Here we want to know what biaxial strain in the (001) plane brings the volume per atom of Cu4Au3 (Imm2) to 13.985 Å³, within a tolerance of 0.020 Å³. Each step is a calculation with PET-OMAD-S using UPET 0.3.1. In this tutorial, the only settings we can run are -2, -1, 0, +1 and +2 %.

Starting at 0 %, the result is 13.864 Å³. So far the value is too low. Since stretching a crystal usually gives it more volume, the next setting should lie on the side this points to, so we try +1 %. It gives 13.936 Å³. A straight line through the last two runs reaches the target at about +1.7 %. The nearest available setting is +2 %, which gives 14.019 Å³. Since +1 % and +2 % are neighbouring settings and their results lie on opposite sides of 13.985 Å³, there is nothing in between to try, and neither result is within the tolerance. The best we can report is +2 %, with 14.019 Å³. Linear interpolation between the two gives about +1.6 % as the point where the target would be reached.

Below, each run from the steps above appears once, in the same order as in the text.

| strain (%) | volume per atom (Å³) |
|---|---|
| 0 | 13.864 |
| 1 | 13.936 |
| 2 | 14.019 |